The aim is to find the isotropic strain at which the shortest interatomic distance of K2Te (antifluorite) reaches 3.490 Å, within 0.007 Å. This is determined with PBEsol calculations in the unnamed code. Runs are available at -3, -2.5, -2, -1, -0.5, 0, +1, +2, +2.5 and +3 % and at no intermediate or further settings.

Starting at +3 %, the calculated value is 3.608 Å. The result so far is too high. Since stretching the lattice lengthens the bonds, the next run used -0.5 %, which gave 3.486 Å. This meets the target within the tolerance. The search stops here, with two runs made in total. The interpolated setting that gives exactly 3.490 Å is about -0.385 %.